A minimum direct gap of 0.7 eV, within 0.1 eV, was sought among 9 crystals that contain chromium by calculating one candidate at a time with r2SCAN in GPAW. Relaxation of the crystal structures had been carried out with PBEsol before these calculations. The mean atomic mass of each candidate is already known and is listed below.

| candidate | structure | mean atomic mass (u) |
|---|---|---|
| Mg2CrWO8 | Amm2 | 34.37 |
| CaCrO4 | I4_1/amd | 26.01 |
| K3NaCr2O8 | P-3m1 | 26.59 |
| Mg2CrMoO8 | Amm2 | 27.05 |
| K3LiCr2O8 | P-3m1 | 25.44 |
| CrSi2 | P6_422 | 36.06 |
| MgCr2O4 | I4_1/amd | 27.47 |
| CrSi2 | P6_222 | 36.06 |
| K3Cr2CuO8 | P-3m1 | 29.49 |

Earlier results for crystals that contain chromium show that those with a higher mean atomic mass mostly have a smaller minimum direct gap. This relation was used to guide the choice of candidates.

First, CaCrO4 was calculated, yielding a minimum direct gap of 2.5 eV.

The target having been exceeded, Mg2CrWO8 was chosen for its higher mean atomic mass of 34.37 u. Its calculation gave 2.9 eV.

For Mg2CrWO8, the value departed from the target, showing that the mean atomic mass is not all that matters. The search went on. A crystal with a higher mean atomic mass was needed after this high value, and CrSi2 (P6_422), at 36.06 u, was calculated, giving 0.8 eV.

This crystal is thus the one that was looked for, and no further candidates were calculated.